Among 13 crystals of space group R-3m, a crystal is sought whose transverse speed of sound is 2.573 km/s, to within 0.100 km/s. For this purpose the transverse speed of sound is calculated candidate by candidate with SevenNet-0 using SevenNet.

The mean nearest-neighbour distance of each candidate is known from earlier calculations and is listed in the table below.

| candidate | mean nearest-neighbour distance (Å) |
|---|---|
| HgSbSe2 | 2.95 |
| Y3GaN4 | 2.37 |
| Rb2PbSeSO6 | 1.99 |
| Sc3AlN4 | 2.19 |
| Sc3InN4 | 2.26 |
| Fe2NiPt | 2.55 |
| CuBiTe2 | 2.93 |
| Sc3GaN4 | 2.21 |
| Ni5Cu3 | 2.50 |
| BaZrN2 | 2.43 |
| Na2Hf3Cl8 | 2.63 |
| Al3GaH12 | 1.73 |
| HfZn3Al3 | 2.83 |

Earlier results for crystals of space group R-3m show that those with a larger mean nearest-neighbour distance mostly have a lower transverse speed of sound. This is used to guide the choice of candidates.

As the first candidate, Sc3GaN4 is taken. Its transverse speed of sound comes out as 4.540 km/s.

A crystal with a larger mean nearest-neighbour distance is needed because the last value is too high. The choice falls on HfZn3Al3 (mean nearest-neighbour distance 2.83 Å), which gives 2.240 km/s.

A straight line through the last two points meets the target at a mean nearest-neighbour distance of about 2.74 Å. The candidate nearest to this among those left is Na2Hf3Cl8 (2.63 Å), which gives 1.854 km/s.

For Na2Hf3Cl8, the result departs from the target instead of approaching it. The mean nearest-neighbour distance therefore cannot be the sole guide, and the search goes on. A crystal with a smaller mean nearest-neighbour distance is needed because the last value is too low. The choice falls on BaZrN2 (mean nearest-neighbour distance 2.43 Å), which gives 3.332 km/s.

From a straight line through the two most recent results, a mean nearest-neighbour distance of about 2.53 Å is expected to meet the target. The next candidate is Fe2NiPt, whose mean nearest-neighbour distance of 2.55 Å comes closest, and the result is 1.833 km/s.

A linear estimate from the last two results puts the target at a mean nearest-neighbour distance of about 2.49 Å. The closest remaining candidate is Ni5Cu3 (2.50 Å), for which 2.632 km/s is obtained.

The target of 2.573 km/s is met within the tolerance, and the search among the crystals ends here.